The lattice parameter c of ZrTe (NiAs type) should come to 7.858 Å, within 0.020 Å. The share of Te replaced by Se that achieves this is sought with PBEsol in the unnamed plane-wave code. The available settings are 0, 33.3, 50, 83.3 and 100 %, and nothing in between can be run.

Starting at 83.3 % yields 7.460 Å. That is too low. One run cannot show which way to go, so a second one follows at 50 %. It gives 7.605 Å.

The last step went the right way but not far enough. Next comes 33.3 %, further on. It gives 7.682 Å. That step moved toward the target, not far enough. A run at 0 % yields 7.869 Å. This lies within the tolerance. Done in four runs.